The goal was to identify which of 12 crystals of three elements has a degree of spin polarisation near the Fermi level of 73.22 % to within 3.00 %. For this purpose, the degree of spin polarisation near the Fermi level was calculated with PBE in GPAW 26.7.0, one candidate after another. The structures entering the calculations were taken from an earlier relaxation with LDA.

The table below gives the known mean atomic mass for every candidate.

```json
[
  {"candidate": "MnGaPt (P6_3/mmc)", "mean atomic mass (u)": 107},
  {"candidate": "HfTa2Fe (P4/mmm)", "mean atomic mass (u)": 149},
  {"candidate": "ZrTa2Fe (P4/mmm)", "mean atomic mass (u)": 127},
  {"candidate": "MnFeCo6 (P4/mmm)", "mean atomic mass (u)": 58},
  {"candidate": "ScTa2Fe (P4/mmm)", "mean atomic mass (u)": 116},
  {"candidate": "AlFe2Mo (Heusler)", "mean atomic mass (u)": 59},
  {"candidate": "Fe5Co3Ni2 (P4/mmm)", "mean atomic mass (u)": 57},
  {"candidate": "Fe4Si3Pb (R3)", "mean atomic mass (u)": 64},
  {"candidate": "Co2IBr3 (P-6m2)", "mean atomic mass (u)": 81},
  {"candidate": "AlCo2Mo (Heusler)", "mean atomic mass (u)": 60},
  {"candidate": "Fe3RhN (Pm-3m)", "mean atomic mass (u)": 57},
  {"candidate": "Fe5Co3Pt2 (P4/mmm)", "mean atomic mass (u)": 85}
]
```

The choice of candidates was guided by earlier results for crystals of three elements, in which a higher mean atomic mass mostly goes together with a lower degree of spin polarisation near the Fermi level.

The search started with MnGaPt, whose degree of spin polarisation near the Fermi level comes out as 31.09 %. The value falls short of the target, and we therefore selected Fe4Si3Pb, whose mean atomic mass of 64 u is lower. Its calculation gives 69.40 %. A straight line through the last two results puts the target at a mean atomic mass of about 60 u. Of the candidates left, AlCo2Mo comes nearest, with 60 u. It gives 33.11 %. Contrary to the rule of thumb, the result for AlCo2Mo moved away from the target, indicating that the mean atomic mass is not the sole factor, and the search continued with the remaining candidates. As the value lies below the target, the search continued with Fe5Co3Ni2, which has a lower mean atomic mass of 57 u and gives 70.94 %. This crystal is therefore the one sought, and the search ended after four runs.